Using VASP 6.6.1 with PBEsol, I searched for the biaxial strain in the (001) plane at which the volume per atom of Si3Ge2Sn3C4 (Cm) comes to 16.53 Å³, within 0.04 Å³. The runs are limited to the following settings: -1.6, -0.8, 0, +0.8 and +1.6 %.

At 0 % the result is 16.36 Å³. Stretching a crystal usually gives it more volume. Given that the value is too low, +1.6 % is the sensible next setting, and it gives 16.73 Å³.

A linear estimate gives about +0.74 %. The closest available setting is +0.8 %, with 16.55 Å³. That is within the tolerance, so the search stops here.